The aim is the share of Ga replaced by Al that brings the volume per atom of Ga2O3 (R-3c) to 10.1 Å³ within 0.1 Å³. The calculations use PBE in the unnamed plane-wave code. Calculations are available only at 0, 25, 50, 75 and 100 %.

Starting at 25 %, we obtain 9.7 Å³.

Since the result falls short of the target and the direction of change is not yet known, a second run follows at 50 %, yielding 9.4 Å³.

We reverse direction to 0 %, since the previous step led away from the target. This gives 10.1 Å³.

The result meets the target of 10.1 Å³ within the tolerance, ending the search after three runs.